We're looking among 11 crystals that contain hafnium for one with a density of 9.38 g/cm³, to within 0.30 g/cm³. We work through them one by one, using PET-MAD-S 1.6 in UPET 0.3.1. The table below gives the mean atomic mass for all candidates, known in advance.

| candidate | structure | mean atomic mass (u) |
|---|---|---|
| Zr2HfN3 | P-3m1 | 67 |
| HfSi5Ge2C4 | Pmm2 | 43 |
| HfNb2WN4 | P-6m2 | 76 |
| HfNb2MoC4 | C2/m | 64 |
| Zr4Hf3N7 | Immm | 71 |
| ZrHfTi2N4 | R-3m | 53 |
| HfAuGe | I4/mmm | 149 |
| HfSiGeSnO8 | P-1 | 44 |
| SrHfAs6 | Cm | 89 |
| HfSi3Ge2N8 | Cc | 37 |
| Zr3HfC4 | P4/mmm | 63 |

Earlier results for crystals that contain hafnium show that those with a higher mean atomic mass mostly have a higher density. We can use that to guide the choice.

Our first calculation is for HfNb2WN4, and it gives 11.70 g/cm³.

The value being too high, the search turns to ZrHfTi2N4, which has a lower mean atomic mass (53 u). Its calculated value is 8.15 g/cm³.

A linear estimate from the last two runs points to a mean atomic mass of around 61 u. So next is Zr3HfC4, at 63 u, and the result is 7.98 g/cm³.

So Zr3HfC4 took us further from the target, even though mean atomic mass said otherwise. Mean atomic mass is only a rough guide, and the search continues. Since the result is below the target, we pick Zr4Hf3N7 with its higher mean atomic mass of 71 u. That gives 9.92 g/cm³.

Fitting a straight line through the last two results, we'd want a mean atomic mass of roughly 69 u. Zr2HfN3 comes closest among the rest at 67 u. It gives 9.29 g/cm³.

That's within the tolerance of the target, so we have found our crystal.